The search for a specified Debye temperature among crystals of space group R3m

The task is to find, among 8 crystals of space group R3m, a crystal whose Debye temperature is 469.3 K, with a tolerance of 10.0 K. Each candidate is calculated in turn using PET-MAD-S 1.6 in UPET.

The table below lists the mean nearest-neighbour distance of each candidate, taken from earlier calculations.

| candidate | mean nearest-neighbour distance (Å) |
|---|---|
| HfZnP2 | 2.43 |
| HgZnTe2 | 2.70 |
| Tl3SbTe3 | 3.05 |
| Al4Cd2Se7S | 2.54 |
| TiMoCN | 2.12 |
| CdPbP2 | 2.57 |
| GaIn6Sb7 | 2.79 |
| BaPH | 1.91 |

Earlier results for crystals of space group R3m show that those with a larger mean nearest-neighbour distance mostly have a lower Debye temperature. This guides the choice of the next candidate.

1. Starting with HgZnTe2, we obtain a Debye temperature of 168.9 K.
2. As the result lies below the target, the next choice is TiMoCN, with a smaller mean nearest-neighbour distance of 2.12 Å. It gives 660.2 K.
3. From the last two results, a straight line suggests a mean nearest-neighbour distance of about 2.35 Å. The remaining candidate closest to this is HfZnP2 (2.43 Å), giving 212.2 K.

The search ends here without a match. Judging by the results so far and the rule that guided the search, the crystal sought should have a mean nearest-neighbour distance between 2.12 Å and 2.43 Å, yet none of the candidates still untried falls in that range. The closest result was that of TiMoCN, at 660.2 K.